Task: among 14 films with (11-20) faces, find one whose electron affinity is 2.15 eV, within 0.08 eV. The electron affinity comes from PBEsol calculations in SIESTA 5.4.2, done one at a time. Relaxation of the structures was done earlier, using r2SCAN. Known values of the band gap, from earlier calculations, are listed for each candidate below.

```
candidate         crystal structure             film  band gap (eV)
Si2Ge3Sn(11-20)                P3m1  4.1 Å, H-capped          2.088
SrAlSnH(11-20)                 P3m1            8.9 Å          0.431
ScInN2(11-20)                  P3m1            8.9 Å          1.284
AlInSbP(11-20)                  R3m            4.3 Å          1.718
KAsF6(11-20)                    R-3            3.7 Å          5.785
MgScGaO4(11-20)                 R3m            6.6 Å          3.301
NaBiO3(11-20)                   R-3            8.4 Å          0.851
LuZnCuAs2(11-20)               P3m1            6.0 Å          0.305
Tl3AsSe3(11-20)                 R3m           14.7 Å          1.059
Si3C(11-20)                    P3m1            8.4 Å          0.207
Al2CO(11-20)                  P-6m2            6.9 Å          2.371
ScInO3(11-20)                  P3m1           10.1 Å          1.823
AlGaInAs3(11-20)               P3m1            4.2 Å          1.822
BaMgC2O6(11-20)                R-3m            7.5 Å          3.858
```

For films with (11-20) faces, earlier results show that the electron affinity is mostly smaller where the band gap is larger. This helps in choosing which candidate to try. The first calculation, for Al2CO(11-20), gives 2.84 eV. The value lies above the target, so the next candidate needs a larger band gap. MgScGaO4(11-20), with 3.301 eV, gives 2.43 eV. A straight line through the last two results reaches the target at a band gap near 3.936 eV. Next is BaMgC2O6(11-20), closest at 3.858 eV, which gives 2.17 eV. This is the crystal the search was aiming for.